## Setting the strain normal to the plane of SiO2 (I4/mmm) by varying the biaxial strain in the (100) plane

At what biaxial strain in the (100) plane does the strain normal to the plane of SiO2 (I4/mmm) reach 1.471 %, to within 0.300 %? We answer this with r2SCAN calculations in the unnamed code. Calculations are available only at -2, -1, +1 and +2 %, so the answer has to be one of these settings.

The first run, at +1 %, gives −2.416 %. Because a crystal that is stretched in a plane usually gets thinner across it and the current value is too low, the search moves to −1 %. The result there is 1.377 %. This is within the tolerance, so the search ends here.